We seek, among 14 crystals that contain nitrogen, a crystal whose effective hole mass is 0.46 mₑ to within 0.03 mₑ. Each candidate is calculated in turn using LDA in CP2K 2026.2. Structural relaxation was carried out separately, with PBE, prior to these calculations. Earlier calculations give the following values of band gap for the candidates.

```
candidate   structure  band gap (eV)
Sc3AlGaN5         R3m           0.64
Sc4AlGaN6        C2/m           0.53
YSc2N3           Cmcm           0.42
Y2ScInN4           Cm           0.87
AlGaInN3           Cm           1.25
B3P2N            P3m1           0.51
YSc2Ga2N5         R3m           0.79
ZrTiN2O            Cc           1.56
YSc2In2N5         R3m           1.13
Ga3InN4            Cm           0.82
ZrSi3Ge2N8         Pm           2.21
SiGe5N8          R-3m           1.96
Al2GaN3          P3m1           2.78
Sc7InN8          C2/m           0.35
```

Earlier results for crystals that contain nitrogen show that those with a larger band gap mostly have a larger effective hole mass. This guides the choice of the next candidate. The first candidate is SiGe5N8. Its effective hole mass comes out as 0.78 mₑ. The value exceeds the target, so the choice moves to a smaller band gap. AlGaInN3 (1.25 eV) gives 0.45 mₑ. Since this agrees with the target 0.46 mₑ, the crystal sought has been found.